# Determination of the biaxial strain in the (0001) plane at which Mo2Se3S (P3m1) attains a specified maximum zone-centre phonon frequency without LO shift

For Mo2Se3S (P3m1), the biaxial strain in the (0001) plane is to be found at which the maximum zone-centre phonon frequency without LO shift equals 410 cm⁻¹ within 1 cm⁻¹. Runs are made with rev-vdW-DF2 in VASP 6.6.1. Runs are limited to the following settings: -3, -1.5, 0, +1.5 and +3 %.

A first calculation is made at 0 %, with the result 424 cm⁻¹.

This is too high. Since one run does not show which direction to take, a second run is made at +3 %, giving 410 cm⁻¹.

The target of 410 cm⁻¹ is thus reached within the tolerance, and the search ends here.